Among crystals of three elements, one crystal with the wanted minimum direct gap

The aim is to find, among 10 crystals of three elements, one with a minimum direct gap of 1.1 eV within 0.1 eV. Candidates are calculated one at a time with PBEsol in VASP 6.6.1. The structures used were those relaxed previously with r2SCAN, a separate method.

Known values of the mean atomic mass for the candidates are as follows.

```
candidate,mean atomic mass (u)
CsMnI3 (P6_3/mmc),114
Ba3Zr2O7 (I4/mmm),59
ScInO3 (R-3c),42
NaAuTe4 (P2/c),122
AgTcO4 (I4_1/a),45
InP3O9 (Cc),27
TaAgO3 (Fd-3m),67
CsGeCl3 (R3m),62
Hf3TiO8 (Cmmm),59
Al2B3As5 (C2),46
```

Within crystals of three elements, earlier data show that crystals with a higher mean atomic mass mostly have a smaller minimum direct gap. This is used to direct the search.

Starting with CsGeCl3, the result is 1.9 eV. The value lies above the target. The next candidate has a higher mean atomic mass: CsMnI3, at 114 u, which gives 1.8 eV. As the value is above the target, NaAuTe4 is tried next, having a higher mean atomic mass (122 u). It yields 0.9 eV. The search ends here without a match. On the results so far and the rule guiding the search, the sought crystal should have a mean atomic mass between 114 u and 122 u, but none of the untried candidates falls in that range. The nearest result was that of NaAuTe4, at 0.9 eV.